The question was which biaxial strain in the (0001) plane brings the mean nearest-neighbour distance of MgZnO2 (P-6m2) to 1.9859 Å, give or take 0.0030 Å. I answered it with PBEsol runs in VASP. We can only run it at -3, -2, -1 and 0 %.

I started at 0 %. That gave 2.0063 Å.

The value so far is too high. We know that stretching a crystal usually moves its atoms apart. So I tried -2 % next. It gives 1.9662 Å.

A straight line through the two latest results hits the target near -1.0 %. The nearest setting is -1 %, and there the result was 1.9863 Å.

This lies within the tolerance of the target. The search took three runs.